We want the share of Ge replaced by C at which Si5Ge6Pb (Cm) has a mean nearest-neighbour distance of 1.9699 Å. A deviation of up to 0.0200 Å is acceptable. The calculations use PET-MAD-S 1.6 in UPET. The calculations are limited to the settings 0, 33.3, 50, 83.3 and 100 %.

We begin at 100 %. The result is 1.9089 Å.

A first result below the target at the outermost setting leaves only one direction open. The search therefore turns to 83.3 % and finds 1.9587 Å. This lies within the tolerance, so we are done.